**Setting the biaxial strain in the (110) plane to obtain a target volume per atom for ZrGeO4 (I-4m2)**

In this exercise we ask at which biaxial strain in the (110) plane the volume per atom of ZrGeO4 (I-4m2) reaches 13.184 Å³, within 0.020 Å³. We answer the question with SevenNet-0 calculations in SevenNet 0.13.0. Keep in mind that runs are available only at -1.5, 0, +1.5 and +3 %, so the answer has to be one of these values.

At 0 %, where we start, the calculation gives 13.018 Å³.

Since the value is too low and stretching a crystal usually gives it more volume, there is no need to test settings on the other side. The next run, at +1.5 %, produces 13.177 Å³. The value 13.177 Å³ at +1.5 % meets the target, so we stop here, having made two runs.